### Minimum direct gap of RbKIBr (P4/mmm) as a function of biaxial strain in the (110) plane

Goal: find the biaxial strain in the (110) plane at which the minimum direct gap of RbKIBr (P4/mmm) equals 3.802 eV to within 0.006 eV. Method: LDA calculations in ABINIT 10.8.3. The crystal structures were relaxed beforehand with a different method, PBEsol. For this question, the set of allowed settings is fixed: -1.6, -0.8, 0, +0.8 and +1.6 %.

We start at 0 %. The result is 3.751 eV.

The result is too low, and one point does not give a direction. A second run at -0.8 % gives 3.776 eV.

A straight line through the last two runs reaches the target at about -1.63 %. The nearest available setting is -1.6 %, and it gives 3.802 eV.

This is within the tolerance, so the search ends.

The table below lists all runs described above, in the order in which they were made.

| strain (%) | minimum direct gap (eV) |
|---|---|
| 0 | 3.751 |
| -0.8 | 3.776 |
| -1.6 | 3.802 |